A target volume per atom among crystals that contain oxygen

One at a time, 8 crystals that contain oxygen are calculated with r2SCAN in the unnamed code until one gives a volume per atom of 13.6 Å³ within 0.2 Å³. Below, the candidates are listed with their known mean atomic mass.

```
candidate       structure  mean atomic mass (u)
Ag2GeO3              Pmmn                 56.06
LiTiO2              P-3m1                 21.70
SrO              P6_3/mmc                 51.81
KTi2AlO6           P4/mmm                 25.78
Hf3SiGe2Sn2O16       Pmm2                 50.09
MgNb2Pb3O9          P-3m1                 65.05
GeO2                 Pa-3                 34.88
HfTi3O8             P-42m                 37.51
```

The choice of candidates relies on a trend from earlier results for crystals that contain oxygen: a higher mean atomic mass mostly goes with a larger volume per atom. For Hf3SiGe2Sn2O16, the first candidate, the calculated volume per atom is 11.1 Å³. Since the value is too low, Ag2GeO3 is tried next, having a higher mean atomic mass of 56.06 u. It yields 13.7 Å³. With this, the crystal sought is found after two runs.